Objective: find the biaxial strain in the (001) plane at which the density of ZrO2 (P4_2/mnm) reaches 5.12 g/cm³ within 0.01 g/cm³. Each run is a PBE calculation in SIESTA. Runs are available only at the following settings: 0, +1.2, +2.4 and +3.6 %.

The initial calculation at 0 % yields 5.21 g/cm³. Because stretching a crystal usually lowers its density, and the value obtained so far is too high, the search moves to +1.2 %. This run gives 5.12 g/cm³. The tolerance is met. No further runs are made.